For BaZrAg2Te4 (Cmm2), the pressure is sought at which a mean nearest-neighbour distance of 2.8432 Å is obtained, with a tolerance of 0.0020 Å. All runs were carried out with PBE in VASP. Runs are possible at 0, 1, 2 and 4 GPa only, and no other settings were considered.

At 4 GPa, a value of 2.8209 Å is obtained. Because pressure usually brings the atoms closer together, and the current value is too low, the search was moved to 1 GPa. There, 2.8396 Å was obtained.

Assuming a linear dependence between the last two points, the target would be reached at about 0.4 GPa. At 0 GPa, the nearest setting available, 2.8484 Å is obtained. Between the neighbouring settings 0 GPa and 1 GPa, the calculated values enclose the target of 2.8432 Å, yet neither is close enough to it. Of the two, 1 GPa is closer, giving 2.8396 Å. The target is estimated by linear interpolation to be reached near 0.6 GPa.